Choosing the share of Ni replaced by Cu for a wanted lattice parameter c of Ni3Pt2Ru (C2/m)

Question: at which share of Ni replaced by Cu does the lattice parameter c of Ni3Pt2Ru (C2/m) reach 4.491 Å, within 0.001 Å? Calculations with MACE-MPA-0 in MACE 0.3.16 answer it. The only available settings are 0, 5.56, 8.33 and 16.67 %.

First run at 16.67 %: 4.500 Å. Because the first run already sits at the end of the available range and its result is too high, the search continues on the one remaining side with 5.56 %, which yields 4.494 Å. Drawing a straight line through the last two results puts the target near 0.0 %. The closest available setting is 0 %, which gives 4.491 Å. With this result inside the tolerance, the search is complete.